Picking one of the crystals of space group Fm-3m that contain oxygen by its elastic constant C12

The question here is which of 8 crystals of space group Fm-3m that contain oxygen has an elastic constant C12 of 65 GPa, within 2 GPa. The elastic constant C12 is calculated with PET-MAD-S 1.6 in UPET 0.3.1, one candidate at a time. The table below lists the mean nearest-neighbour distance for each candidate, taken from earlier calculations.

```
candidate  mean nearest-neighbour distance (Å)
Ba2VGaO6                                 2.098
Ba2TaBiO6                                2.230
Ba2CaMoO6                                2.164
Sr2VAlO6                                 2.047
Sr2CaMoO6                                2.140
Ba2MgWO6                                 2.137
Ba2LaTaO6                                2.242
Sr2MgWO6                                 2.103
```

For crystals of space group Fm-3m that contain oxygen, earlier results suggest that the mean nearest-neighbour distance and the elastic constant C12 mostly move in opposite directions: a larger mean nearest-neighbour distance tends to mean a lower elastic constant C12. I chose the candidates with this in mind.

1. The first calculation, for Sr2VAlO6, gave 118 GPa.
2. That is too high, so the next candidate has a larger mean nearest-neighbour distance: Sr2CaMoO6, with 2.140 Å. It gave 57 GPa.
3. From the two latest results, a straight line suggests a mean nearest-neighbour distance of roughly 2.128 Å. Among the remaining candidates, Ba2MgWO6 is closest with 2.137 Å. Its result was 85 GPa.

After three runs, the search has come up empty. Going by the results so far and the rule we used to steer it, the crystal we want should have a mean nearest-neighbour distance between 2.137 Å and 2.140 Å, but none of the remaining candidates falls in that range. The closest we got was Sr2CaMoO6, at 57 GPa.